### Which of the crystals that contain oxygen has the effective hole mass we want

The question is which of 13 crystals that contain oxygen has an effective hole mass of 5.67 mₑ, within 0.09 mₑ. I calculated the effective hole mass for one candidate at a time, with AM05 in SIESTA 5.4.2. The structures were not relaxed with the method used here. That step was done with PBEsol.

Earlier calculations give the band gap of each candidate. Here they are:

```
candidate           band gap (eV)
LaLuO3 (P-3m1)              4.001
MnGeO3 (R-3)                1.113
SiGeAs2O (Cc)               0.780
SrSn2PbO6 (I-42m)           1.365
BaZr2PbO6 (Amm2)            3.314
BaAlGaH2O3 (P-62c)          2.688
Ba3ZrTi2O9 (P-3m1)          2.088
Ca3ZrTi2O9 (P-3m1)          2.241
Si2SnO6 (C2)                3.358
YTaO4 (P2/c)                3.928
Zn3CdSn2O8 (Pm)             0.744
Sr3ZrTi2O9 (P-3m1)          2.155
MgZn3O4 (P3m1)              1.290
```

Earlier results tell us something about crystals that contain oxygen. When the band gap is larger, the effective hole mass is mostly larger too. I relied on that. Ca3ZrTi2O9 came first. Its effective hole mass is 1.30 mₑ. The value is too low. Next came LaLuO3, with a larger band gap of 4.001 eV. That gives 5.66 mₑ. That matches the target of 5.67 mₑ. The search ends with this crystal, after two runs.